Locating the thickness of a film with (001) faces that gives HfO2 (P2_1/c) a chosen surface energy

The aim is to find the thickness of a film with (001) faces at which the surface energy of HfO2 (P2_1/c) reaches 1.46 J/m², to within 0.01 J/m². Calculations with r2SCAN in the unnamed plane-wave code are used for this. No settings other than 5.2, 7.9, 10.5 and 13.1 Å are available for calculation.

A first run at 7.9 Å yields 1.60 J/m².
Too high, but a single run cannot show which way to go. A second run at 13.1 Å gives 1.72 J/m².
Since the step went the wrong way, 5.2 Å is tried next. It gives 1.46 J/m².
That meets the target of 1.46 J/m² within the tolerance, and the search stops after three runs.